### Which of the crystals of space group Imm2 that contain oxygen has the required lattice parameter b

The task is to find a crystal with a lattice parameter b of 7.7521 Å, within 0.0500 Å, among 8 crystals of space group Imm2 that contain oxygen. The lattice parameter b of each candidate is computed separately with LDA in the unnamed code.

Known values of the mean atomic mass for the candidates are as follows.

| candidate | mean atomic mass (u) |
|---|---|
| ZrTiV2O8 | 31 |
| BaCaRu2O6 | 48 |
| BaRu2PbO6 | 64 |
| TiV2RuO8 | 32 |
| BaSrRu2O6 | 52 |
| ZrSiGe2O8 | 33 |
| TiNbV2O8 | 31 |
| HfTiV2O8 | 38 |

Earlier results for crystals of space group Imm2 that contain oxygen show that those with a higher mean atomic mass mostly have a larger lattice parameter b. This guides the choice of the next candidate. Start with TiNbV2O8. The result is 6.4921 Å. This is too low, so a crystal with a higher mean atomic mass is tried next: BaSrRu2O6, whose mean atomic mass is 52 u. It gives 7.7825 Å. This crystal is the one sought, and the search ends.